We look for the share of Ti replaced by Nb at which the Young's modulus of TiH2 (fluorite) reaches 154.54 GPa within 10.00 GPa, and answer this with PBEsol calculations in Quantum ESPRESSO. The available settings are 25, 50, 75 and 100 %, and no others.

The first run, at 75 %, gives 198.03 GPa. Since the result is too high and one run does not fix the direction, a second run follows at 50 %. It gives 153.60 GPa. This is close enough to the target of 154.54 GPa, which ends the search after two runs.